Calculations with r2SCAN in VASP 6.6.1, carried out for one candidate at a time, are used to find which of 16 films that contain tantalum has a work function of 4.704 eV within 0.050 eV.

The table below lists the mean nearest-neighbour distance of each candidate, taken from earlier calculations.

```
candidate       crystal structure    film  mean nearest-neighbour distance (Å)
Ta2W2Mo3(110)                C2/m   8.7 Å                                2.644
TiTaAl3Co(010)               Amm2   3.7 Å                                2.464
TiTaRu2(110)               P4/mmm   8.7 Å                                2.618
TiTaC(11-20)                 P3m1   7.6 Å                                2.079
TaRu3(111)             Cu3Au type   8.9 Å                                2.627
Ta3Ru(110)                 P4/mmm   4.5 Å                                2.596
TaVRu2(110)                P4/mmm   8.3 Å                                2.569
TaCo2(10-10)             P6_3/mmc  12.2 Å                                2.437
TaNb3O8(010)                 Cmmm   7.0 Å                                1.944
TaAlSiC(11-20)                R3m   9.1 Å                                2.154
Ta2MoCN2(010)                Amm2   4.5 Å                                1.977
TaN(11-20)                WC type  13.2 Å                                2.179
Ta2CN(11-20)                 P3m1   8.1 Å                                2.008
TaAsP(100)                   C2/m   4.0 Å                                2.508
Ta2W2Mo(010)                   Cm   9.0 Å                                2.691
TiTaCN(11-20)                 R3m   4.6 Å                                2.091
```

Earlier calculations on films that contain tantalum indicate that mean nearest-neighbour distance and work function mostly rise together: a larger mean nearest-neighbour distance usually accompanies a larger work function. The candidates are chosen accordingly.

The initial calculation, for Ta3Ru(110), yields 4.446 eV. A result below the target calls for a crystal with a larger mean nearest-neighbour distance. The next candidate, Ta2W2Mo(010) (2.691 Å), gives 4.735 eV. This crystal thus meets the target of 4.704 eV within the tolerance and ends the search after two runs.